The band gap across crystals of space group Pm: a search for one value

Which of 12 crystals of space group Pm has a band gap of 1.02 eV, within 0.10 eV? We calculate the band gap with G0W0@PBEsol in VASP, one candidate at a time. Before these calculations, we relax the crystal structures with PBEsol.

The table lists the mean atomic mass of each candidate, which we already know.

```
candidate     mean atomic mass (u)
Al2Ga4SbAs5                   69.1
Al2In2SbAsP2                  67.8
Pb2SeSO6                      62.1
NbVO5                         32.0
AlGaIn2N4                     47.8
HgSiH2O4                      36.8
Ga4SeS3                       56.8
Ga4As2BrCl                    68.0
Ga3AlN4                       36.5
Zr2SiGeO8                     34.3
YSc2AlN4                      32.7
Al4SeS3                       35.4
```

Earlier results on crystals of space group Pm point to a trend: where the mean atomic mass is higher, the band gap is mostly smaller. This trend guides the choice.

Our first choice, Al4SeS3, yields 2.72 eV.

Too high. A higher mean atomic mass should help, so we try Ga4SeS3 (56.8 u) and get 2.66 eV.

That is too high, so we turn to a crystal with a higher mean atomic mass: Al2Ga4SbAs5, with 69.1 u. It gives 0.95 eV.

With this crystal the search is complete after three runs, since it is the one we are looking for.